A screen of crystals of space group P4/mmm for a chosen longitudinal speed of sound

Among 12 crystals of space group P4/mmm, we look for a longitudinal speed of sound of 5.068 km/s, give or take 0.100 km/s. The candidates are calculated one after another using PET-OMat-S in UPET. Earlier calculations give the volume per atom of each candidate, listed below.

| candidate | volume per atom (Å³) |
|---|---|
| TaMoC2 | 10.8 |
| La2GaIn | 29.0 |
| AlGeAsSe | 20.4 |
| Ag2PtIr | 16.3 |
| FeCo2Cu | 11.3 |
| MnAlRu6 | 13.6 |
| Sc5NiAg4 | 19.4 |
| MnAl2 | 16.0 |
| FeCoPd2 | 13.5 |
| CoCuSn4 | 21.2 |
| NaLaAsI | 31.7 |
| Mg4SiGe | 21.7 |

Earlier results give us a hint for crystals of space group P4/mmm. Those whose volume per atom is larger mostly have a longitudinal speed of sound that is lower, so we pick candidates with that in mind.

We start with TaMoC2, whose longitudinal speed of sound comes out as 6.841 km/s. Since the result is above the target, we pick a crystal with a larger volume per atom, namely Sc5NiAg4 (19.4 Å³). It gives 4.479 km/s. A straight line through the last two results puts the target at a volume per atom of about 17.3 Å³. Of the crystals left, Ag2PtIr comes nearest, at 16.3 Å³, and gives 3.767 km/s. Against expectation, Ag2PtIr ends up further from the target. The volume per atom is only part of the picture, and the search continues. We need to go up, so we try a smaller volume per atom: FeCo2Cu at 11.3 Å³, which gives 5.626 km/s. A linear estimate from the last two results points to a volume per atom near 12.8 Å³. Among those left, FeCoPd2 is closest with 13.5 Å³, and its result is 5.052 km/s. This is close enough, so the search ends with this crystal after five runs.